The question here is which of 10 crystals of space group Fm-3m that contain fluorine has a volume per atom of 21.114 Å³, within 0.300 Å³. The volume per atom was calculated with r2SCAN in the unnamed plane-wave code, for one candidate at a time. The table below lists the mean atomic mass of each candidate, which is already known.

```
candidate  mean atomic mass (u)
K3MoF6                     32.7
PbF3                       66.0
TiCoF6                     27.6
SnF3                       43.9
Cs2RbInF6                  58.0
Cs2YAgF6                   57.7
CaSnF6                     34.1
SiF3                       21.3
GeF3                       32.4
Cs3CoF6                    57.2
```

For crystals of space group Fm-3m that contain fluorine, earlier results indicate that the volume per atom is mostly larger where the mean atomic mass is higher. The choice of candidates follows this trend.

A first calculation for Cs2YAgF6 gives 19.607 Å³. The result falls short of the target, which points to a crystal with a higher mean atomic mass. For PbF3, with 66.0 u, the value is 22.750 Å³. From the last two results, a straight line suggests a mean atomic mass of about 61.7 u. The nearest candidate still available is Cs2RbInF6, with 58.0 u, and its result is 21.189 Å³. This crystal therefore meets the requirement, and no further candidates need to be calculated.